For GaCuSiO4 (Cc), the question is which biaxial strain in the (001) plane gives a band gap of 0.87 eV, to within 0.01 eV. It is answered with PBE calculations in CP2K. Only the following settings can be calculated: -1.5, 0, +1.5 and +3 %.

Starting at +1.5 % gives 0.81 eV.

This is too low, and one run does not show which way to move, so a second run is made at -1.5 %. It gives 0.67 eV.

A straight line through the last two runs reaches the target at about +2.8 %. The nearest available setting is +3 %, which gives 0.87 eV.

This is within the tolerance, so the search ends.